Runs with PBEsol in VASP 6.6.1 are used to find the biaxial strain in the (110) plane at which Cu2ZnSnSe4 (I-4) has a mean nearest-neighbour distance of 2.432 Å, to within 0.001 Å. Calculations are available only at the following settings: 0, +0.75, +1.5 and +2.25 %.

A first calculation at 0 % gives 2.421 Å. As the result to date is too low, and because stretching a crystal usually moves its atoms apart, the search moves to +0.75 %. This gives 2.427 Å. A linear estimate from the last two runs puts the target at about +1.37 %. The closest setting available is +1.5 %, and it gives 2.434 Å. The target of 2.432 Å is bracketed by the neighbouring settings +0.75 % and +1.5 %, but neither result lies within the tolerance. The closest is +1.5 %, which gives 2.434 Å. A linear interpolation between the two results suggests that the target would be reached at around +1.29 %. No setting is therefore selected.